Goal: a longitudinal speed of sound of 3.576 km/s, within 0.060 km/s, among 8 crystals that contain silicon. Method: SevenNet-l3i5 in SevenNet 0.13.0, applied to one candidate after another.

Earlier calculations give the volume per atom of each candidate. The table lists these values.

| candidate | structure | volume per atom (Å³) |
|---|---|---|
| NiPd3Ru2Si3 | Pm | 13.714 |
| Mn6AlSi | Pm-3 | 11.345 |
| Si3Sn7 | R3m | 31.194 |
| Si5GeSn2 | Pm | 24.218 |
| Mg4ZrSiO8 | C2/m | 11.121 |
| Cd4SiSnO8 | P2/m | 12.332 |
| CrWSi4 | C2/m | 13.010 |
| HfNbSiC | R3m | 14.874 |

The trend holds within crystals that contain silicon. Earlier results link a larger volume per atom to a lower longitudinal speed of sound in most cases. So the volume per atom guides the choice.

We start with NiPd3Ru2Si3. The result is 5.630 km/s.

Too high. The next choice is Si5GeSn2, whose volume per atom is larger, at 24.218 Å³. Its result is 5.386 km/s.

The last result is too high. So the next candidate has a larger volume per atom: Si3Sn7, at 31.194 Å³. It gives 3.616 km/s.

This crystal is the one sought. The search took three runs.